## Searching among crystals of space group P-6m2 for a set value of density

This search covers 16 crystals of space group P-6m2. The target is a density of 14.88 g/cm³, within 0.40 g/cm³. PBE calculations in VASP are run for one candidate at a time. Below, the candidates are listed with their known mean atomic mass.

```
candidate,mean atomic mass (u)
MgSI,61.09
Pt2IrSi4,99.25
AlRu7,91.81
TiW3,149.85
CsHfS2,93.88
RhIr2,162.45
Al2Pt,83.01
Ru4Mo,100.05
MgZr2O3,42.46
Nb3MoTe8,116.29
NaInCd,83.41
GaBiSe4,99.10
In3O2,75.29
K3Ge,47.48
GeSe5,77.91
ScGa5S,60.80
```

The choice of candidates follows a trend seen in earlier results for crystals of space group P-6m2. In these, a higher mean atomic mass usually comes with a higher density.

The search begins with Nb3MoTe8, which gives a density of 6.90 g/cm³. The target is higher than this result. A candidate with a higher mean atomic mass is therefore chosen. RhIr2, at 162.45 u, gives 18.67 g/cm³. From a linear estimate through the last two points, the target lies at a mean atomic mass of about 147.59 u. TiW3, at 149.85 u, comes closest and returns 14.96 g/cm³. This crystal fulfils the target of 14.88 g/cm³. The search is complete.